We are looking among 14 crystals of space group Imm2 for one with an effective hole mass of 1.80 mₑ, to within 0.06 mₑ. Each candidate is calculated separately with mBJ in VASP 6.6.1. We did not relax the structures again here. They come from an earlier relaxation with PBEsol. From earlier calculations we already know the band gap of every candidate. Here they are:

```
candidate   band gap (eV)
YScAlN3              1.50
CdHg2Se3             0.64
AlIn2AsP2            1.97
Al2GaAs3             2.18
ZrHfTi2O8            3.33
CdHg2S3              1.25
Mg2CdSnO4            1.98
Si2GeSn3N8           1.91
CsK3Ag4O4            2.61
YScGaN3              1.93
CsInP2S6             1.52
YScAl2O6             5.02
Cs3KAg4O4            2.63
Zn3Hg2SeS4           1.72
```

Among crystals of space group Imm2, a larger band gap mostly goes with a larger effective hole mass, according to earlier results. This tells us where to look first.

For Zn3Hg2SeS4, the first candidate, the effective hole mass is 0.52 mₑ. Below target, so we go to ZrHfTi2O8, whose band gap is larger at 3.33 eV. Result: 2.27 mₑ. From the two latest results, a straight line gives a band gap of roughly 2.90 eV. Among those left, Cs3KAg4O4 is nearest with 2.63 eV, and its result is 1.79 mₑ. This is close enough to the target of 1.80 mₑ, and the search ends with this crystal after three runs.